This section follows a search for the biaxial strain in the (0001) plane at which the static permittivity of HfAl2CdO6 (P-3m1) equals 17.0 within 0.4, using PBE in VASP 6.6.1. It is worth keeping in mind that the runs are limited to a fixed set of settings, namely -1.5, 0, +1.5 and +3 %.

The first run, at 0 %, gives 14.9. Too low, then. To learn which way to go, a second run is made at -1.5 %, and it gives 14.2. Since the last step took us the wrong way, we go to the other side, to +1.5 %, and obtain 16.0. From a straight line through the two latest points, the target should lie near +3.2 %. The closest setting available, +3 %, yields 17.9. The settings +1.5 % and +3 % are neighbours in the available range, and the target of 17.0 lies between their results, yet neither result falls within the tolerance. The closer of the two is +3 %, with 17.9. A straight line between the two results reaches the target at about +2.3 %.